Among 11 point defects in crystals that contain zinc, which one comes to a maximum gap near the Fermi level of 1.26 eV, within 0.10 eV? To find out, HISS calculations are run in the unnamed code, one crystal at a time. Earlier calculations give the following values of distance to the site's neighbours for the candidates.

```
candidate    crystal structure                      defect  mean distance to neighbours (Å)
ZnGeO3                    Pnma   S-doped, cell of 40 atoms                           2.2220
ZnCuAgSnTe4                I-4  Ti-doped, cell of 32 atoms                           2.6220
Cu2ZnSnS4                  I-4  Te-doped, cell of 32 atoms                           2.5461
ZnGa2S4                  P-42m  Cd-doped, cell of 28 atoms                           2.4930
TiZnO3                     R-3                    12.5% Cd                           2.2474
Zn3Hg2Se5                  R3m  Cd-doped, cell of 30 atoms                           2.6387
ZnTe                  wurtzite  Pb-doped, cell of 36 atoms                           3.0375
InGaZnO4                   R3m  As-doped, cell of 28 atoms                           2.2525
Ca3Zn2Cu2P4              P-3m1  Sb-doped, cell of 33 atoms                           2.5207
ZnSnAs2                  I-42d  Pb-doped, cell of 32 atoms                           2.6665
Zn2Sn2SbAs3                 C2  Cd-doped, cell of 32 atoms                           2.6497
```

Earlier results for point defects in crystals that contain zinc show that those with a larger distance to the site's neighbours mostly have a smaller maximum gap near the Fermi level. This guides the choice of the next candidate.

The search begins with Cd-doped Zn3Hg2Se5, whose maximum gap near the Fermi level is 1.08 eV. That is below the target, so the next candidate has a smaller distance to the site's neighbours: Ti-doped ZnCuAgSnTe4, at 2.6220 Å. It gives 1.15 eV. Too low, so a smaller distance to the site's neighbours is wanted next. Te-doped Cu2ZnSnS4, with 2.5461 Å, gives 1.28 eV. Since this lies within the tolerance, the search ends with this crystal.